Goal: find the biaxial strain in the (0001) plane at which GaInO3 (R3c) has a mean nearest-neighbour distance of 1.964 Å within 0.003 Å, using AM05 calculations in SIESTA 5.4.2. At settings other than -3, -1.5, 0, +1.5 and +3 %, no runs can be done.

First run: 0 %, giving 1.992 Å.
The value so far is too high. Since stretching a crystal usually moves its atoms apart, the next run moves to -3 %, which gives 1.965 Å.
This falls within the tolerance, so the search for 1.964 Å ends with two runs.